The question addressed was at which pressure the density of Sr2HfSnO6 (P4/mmm) attains 7.08 g/cm³, within 0.01 g/cm³. It was answered by PBEsol calculations performed with GPAW. The accessible settings are restricted to 0, 2, 4 and 6 GPa, and no runs are possible at any other value.

The starting point was 0 GPa, for which 6.92 g/cm³ was found. A value that is too low has been obtained up to this point. Since pressure raises the density, the setting 2 GPa is selected next, and the result is 7.00 g/cm³.

A linear estimate from the two most recent runs gives about 4.0 GPa. Since 4 GPa is the nearest available setting, it was used. The result was 7.08 g/cm³. This lies within the tolerance, and the search is ended.